# Target minimum direct gap of TiPdGe (half-Heusler): determination of the required pressure

The pressure at which the minimum direct gap of TiPdGe (half-Heusler) reaches 1.646 eV within 0.006 eV is sought. It is determined by WC calculations with Elk. Structures relaxed beforehand with PBEsol were used. Only 0, 5, 10 and 20 GPa are supported as settings for new runs.

At 5 GPa, a value of 1.559 eV is obtained. Too low. A second run at 0 GPa is needed to establish the direction and gives 1.519 eV. A straight line through the last two runs reaches the target at about 15.9 GPa. The nearest available setting is 20 GPa, which gives 1.645 eV. This is within the tolerance, and the search ends.